### Selecting from crystals of space group R3 by band gap

The task was to identify, among 14 crystals of space group R3, a crystal with a band gap of 3.1 eV ± 0.2 eV. I calculated candidates one by one using PW91 in GPAW. The crystal structures were relaxed beforehand with PBEsol.

The candidates and their known mean atomic mass are as follows.

| candidate | mean atomic mass (u) |
|---|---|
| Y3ScO6 | 40.77 |
| Sc2GaInS6 | 46.68 |
| Al4Ni3Pt | 59.89 |
| Sc2GaInO6 | 37.04 |
| ScIn3O6 | 48.54 |
| NbMn2RuO6 | 39.98 |
| ZnSi2GeO6 | 29.02 |
| Sc2GaInSe6 | 74.83 |
| Mg3Zn3Se2S4 | 46.27 |
| Al3GaO6 | 24.67 |
| Fe2RuBiO6 | 51.77 |
| AlGaIn2O6 | 42.23 |
| ZnCdSi2O6 | 33.00 |
| NaTi2BiO6 | 42.37 |

I guide the choice by a trend seen in earlier results for crystals of space group R3: those with a higher mean atomic mass mostly have a smaller band gap.

My first calculation was for AlGaIn2O6. It gave 2.2 eV. The result is below the target. Next came ZnCdSi2O6, with a lower mean atomic mass of 33.00 u, which gave 3.0 eV. With this result inside the tolerance, I have found the crystal, after two runs.